We search 11 crystals that contain nitrogen for an effective electron mass of 0.42 mₑ, within 0.01 mₑ. Each candidate is calculated in turn with PBEsol in VASP.

For each candidate, the band gap from earlier calculations is shown in the table.

| candidate | structure | band gap (eV) |
|---|---|---|
| ZrSi5N8 | F-43m | 3.126 |
| YSc4Al2InN8 | Pm | 0.681 |
| YAl3In2N6 | Cm | 1.513 |
| Al4GaN5 | R-3m | 3.176 |
| Sr2BN2Cl | R-3m | 2.413 |
| SiGePbN4 | Pm | 0.476 |
| La2Si3N4O3 | P-42_1m | 2.840 |
| Sc6InN7 | C2/m | 0.431 |
| Al2GaBN4 | I-4 | 2.990 |
| YScAl2N4 | Pmmm | 0.638 |
| AlGa2N3 | P6_3mc | 2.482 |

For crystals that contain nitrogen, a larger band gap mostly goes with a larger effective electron mass. The choice of candidate follows this.

The first candidate is YAl3In2N6. Its effective electron mass comes out at 0.21 mₑ.

The value is below the target, so we pick a larger band gap. La2Si3N4O3 has 2.840 eV and gives 0.93 mₑ.

The result exceeds the target. We move to Sr2BN2Cl, with a smaller band gap of 2.413 eV, and get 0.41 mₑ.

This meets the target of 0.42 mₑ. The search ends here.